Selection of a crystal by minimum direct gap from crystals that contain copper

Target: a minimum direct gap of 0.5 eV, within 0.1 eV. Candidates: 17 crystals that contain copper. Method: r2SCANh in VASP, one candidate per run. The geometries had been relaxed with PBEsol before the present calculations. The candidates and their known mean atomic masses:

\begin{tabular}{lrr}
\hline
candidate & structure & mean atomic mass (u) \\
\hline
GaCuSeS & Cc & 61.08 \\
AlInCu2Se4 & I-4 & 73.10 \\
Na2ScCuF6 & Fm-3m & 26.85 \\
La4AlCuO8 & C2/m & 55.30 \\
Cs2TiCu2Se4 & P4\_2/mcm & 84.07 \\
CaCdCu4Sn2S8 & P-42m & 56.29 \\
ScCuTeS & Pmm2 & 67.04 \\
Li2VCuS4 & P-42m & 32.08 \\
Cu2O & Pn-3m & 47.70 \\
InCuO2 & P6\_3/mmc & 52.59 \\
ZnCdCu4Sn2S8 & P-42m & 57.87 \\
CuScO2 & R-3m & 35.12 \\
Sc2Cu2SeS3 & C2 & 49.02 \\
GaCuHg2Te4 & I-4 & 130.61 \\
Zn2GaCuS4 & I-42m & 49.03 \\
GaCuO2 & P6\_3/mmc & 41.32 \\
MgCdCu4Sn2S8 & P-42m & 55.30 \\
\hline
\end{tabular}

For crystals that contain copper, earlier results link a higher mean atomic mass to a smaller minimum direct gap in most cases. Candidates are chosen with this in mind. First, Na2ScCuF6 is calculated. Result: 1.5 eV. The value is too high. The candidate La4AlCuO8 has a higher mean atomic mass, 55.30 u, and its result is 1.2 eV. The last two results define a straight line that reaches the target at a mean atomic mass of about 121.68 u. The next candidate, GaCuHg2Te4 (130.61 u), gives 0.6 eV. This crystal is the one sought, and the search stops after three runs.